The question is at which biaxial strain in the (0001) plane the density of TiWN (P31m) reaches 10.96 g/cm³, within 0.03 g/cm³. We answer it with PBE calculations in VASP. For this question, only the settings -2.4, -1.2, 0, +1.2 and +2.4 % are open to us in the runs.

We start at −1.2 % and obtain 11.28 g/cm³.
Known from physics: stretching a crystal usually lowers its density. With the current value too high, the search moves to 0 % and obtains 11.13 g/cm³.
The last two runs, joined by a straight line, point to roughly +1.4 %. At +1.2 %, the nearest setting available, the result is 10.97 g/cm³.
That is close enough to the target, and no further run is needed.